The aim is to find the share of Sn replaced by Pb that brings the maximum zone-centre vibration frequency of CoSn2 (I4/mcm) to 199.80 cm⁻¹, within 4.00 cm⁻¹. Each run is a PET-OMat-S calculation in UPET. For reference, the available settings are 0, 25, 50, 75 and 100 %, and no others.

We begin at 0 %, which gives 214.24 cm⁻¹.

A value above the target at the outermost setting leaves settings on one side only. The next, 25 %, yields 198.29 cm⁻¹.

That is close enough to the target of 199.80 cm⁻¹, and the search stops here.

The exact target of 199.80 cm⁻¹ would lie at about 22.6 %, by interpolation between the runs.